# Finding a crystal with a chosen formation energy among crystals that contain sulfur

The goal is a formation energy of −0.62 eV/atom, within 0.05 eV/atom, found among 11 crystals that contain sulfur. The formation energy of each candidate is calculated in turn with AM05 in SIESTA.

The table below gives the mean atomic mass of each candidate, which is known beforehand.

```
candidate	mean atomic mass (u)
W4CS (I-4m2)	129.9
Zn2TeS (P-4m2)	72.6
HgPb3S4 (P-43m)	118.8
Ga2CdS4 (I-4)	54.3
Rb4MoS4 (P-43m)	62.9
Na2SO4 (Cmcm)	20.3
InCuSeS (P-4)	72.3
ZnCd3S4 (Cmmm)	66.4
Mg2SeSO2 (R3m)	31.9
SnAs2Te2S2 (I-4m2)	84.0
Mg3ZnTe2SeS (Pm)	63.1
```

For crystals that contain sulfur, the mean atomic mass and the formation energy have mostly risen together in earlier results. So we pick candidates with that in mind. We start with Na2SO4 and get −1.81 eV/atom. That is too low, so next is a crystal with a higher mean atomic mass. This is SnAs2Te2S2, at 84.0 u, and it gives 0.08 eV/atom. Drawing a straight line through the last two results, the target should lie near a mean atomic mass of 60.4 u. The closest remaining candidate is Rb4MoS4 (62.9 u), which gave −0.92 eV/atom. The linear estimate is a mean atomic mass of about 69.2 u. ZnCd3S4, whose mean atomic mass is 66.4 u, comes nearest and gives −0.60 eV/atom. Found it after four runs. The search ends.